# Finding the strain along [11-20] under uniaxial stress that gives BaSrO2 (P-6m2) a desired density

Here the question is at which strain along [11-20] under uniaxial stress the density of BaSrO2 (P-6m2) comes to 5.858 g/cm³ (within 0.005 g/cm³). Calculations with PBEsol in VASP provide the answer. Runs are available at -2, -1, 0, +1 and +2 % and at no other settings.

Our first calculation was done at +2 %. It yields 5.807 g/cm³. The value so far is too low. Since stretching a crystal usually lowers its density, the next run moved to +1 %, which gave 5.831 g/cm³. From a straight line through the last pair of results, the target should be reached near -0.1 %. The nearest setting available to us is 0 %, and it yields 5.856 g/cm³. This is close enough to 5.858 g/cm³ to satisfy the tolerance, and the search stops at this point.